Calculations with r2SCAN+rVV10 in VASP are used to find the pressure at which GaBSbN (P3m1) has a lattice parameter c of 19.76 Å. A deviation of up to 0.02 Å is accepted. The available settings are 0, 1.5, 3 and 4.5 GPa, and no others can be run.

A first run at 4.5 GPa gives 19.65 Å. The current result is too low, and pressure usually shortens the lattice parameters. The search therefore continues with 1.5 GPa, which gives 19.89 Å. A straight line through the last two runs reaches the target at about 3.1 GPa. The nearest available setting is 3 GPa, which gives 19.76 Å. That meets the target within the tolerance, so the search finishes with three runs.